The target is a volume per atom of 28.63 Å³ for KNa2Sb (Heusler), with a tolerance of 0.05 Å³. Runs with PET-MAD-S 1.6 in UPET are made at different values of the biaxial strain in the (001) plane until it is met. The accessible settings are limited to -1.6, -0.8, 0, +0.8 and +1.6 %.

At −0.8 %, the first calculation gives 28.12 Å³.

Because stretching a crystal usually gives it more volume, the search can respond to a value that is too low in a definite way. It continues with +0.8 %. That run gives 28.65 Å³.

With this value the target is reached within the tolerance. The search is complete.